For AlNi (CsCl type), the volume per atom depends on the biaxial strain in the (111) plane. The search seeks a volume per atom of 11.14 Å³, within 0.03 Å³. The calculations use GPAW 26.7.0 with LDA. The possible settings are -1.6, -0.8, 0, +0.8 and +1.6 %. Values between them were not calculated.

A first calculation at +1.6 % yields 11.66 Å³. The last result was too high. In general, stretching a crystal usually gives it more volume. This led to 0 % as the next setting, with a result of 11.39 Å³. A straight line through the last two runs reaches the target at about -1.48 %. The nearest available setting is -1.6 %. It gives 11.13 Å³. The value is within the tolerance of the target, so the search stopped.

The runs are collected in the table below. They are listed in the order in which they were carried out.

| strain (%) | volume per atom (Å³) |
|---|---|
| 1.6 | 11.66 |
| 0 | 11.39 |
| -1.6 | 11.13 |